# Locating the strain along [0001] under uniaxial stress at which GeSb4Te7 (P-3m1) attains a given transverse strain

At which strain along [0001] under uniaxial stress does the transverse strain of GeSb4Te7 (P-3m1) come to -0.297 %, within 0.030 %? This was determined from LDA calculations performed in VASP. Runs are available at -1, -0.5, +0.5 and +1 % and at no other settings.

The search started at -1 %, where the value obtained was 0.299 %.
It is known that a crystal that is stretched in one direction usually shrinks across it. With the current value too high, the search moved to -0.5 %, where the result was 0.147 %.
The last two results, joined by a straight line, point to about +0.96 %. A calculation at the nearest available setting, +1 %, gave -0.283 %.
With this value inside the tolerance, the search was concluded.

All of the runs discussed so far are collected in the following table, in the sequence in which they were performed.

```
strain (%)  transverse strain (%)
-1                          0.299
-0.5                        0.147
1                          -0.283
```